The question here is which of 10 crystals that contain zirconium has an elastic constant C44 of 12.75 GPa, within 2.00 GPa, with the elastic constant C44 calculated for one candidate at a time at the PBE level in VASP. For each of the candidates, the volume per atom has already been calculated in earlier work, and these values are collected in the table below.

```
candidate          structure  volume per atom (Å³)
BaZr2PbO6             P4/mmm                 14.94
ZrPtRuSi2              I-4m2                 15.79
ZrN                  WC type                 12.45
SrZrO3      cubic perovskite                 14.55
ZrHfGe2O6             P4/mmm                 13.92
ZrWTe8                  P422                 30.69
Zr4CoAu                 I422                 19.82
ZrIrP2                P4/nmm                 16.12
Zr2Rh2BiSb               R3m                 21.68
ZrNbN2                P4/mmm                 11.45
```

Among crystals that contain zirconium, earlier results indicate that a larger volume per atom mostly goes together with a lower elastic constant C44, which served as a guide in selecting the next candidate. The first calculation, for ZrHfGe2O6, returns 48.60 GPa. The value lies above the target, which points to a candidate whose volume per atom is larger. For Zr2Rh2BiSb, with 21.68 Å³, the result is 57.05 GPa. That Zr2Rh2BiSb moves the result away from the target shows the limits of the rule of thumb, since the volume per atom is not all that counts. Because the last value is too high, ZrWTe8 is chosen next for its larger volume per atom of 30.69 Å³, yielding 12.27 GPa. The crystal thus satisfies the requirement, and the search concluded after three runs.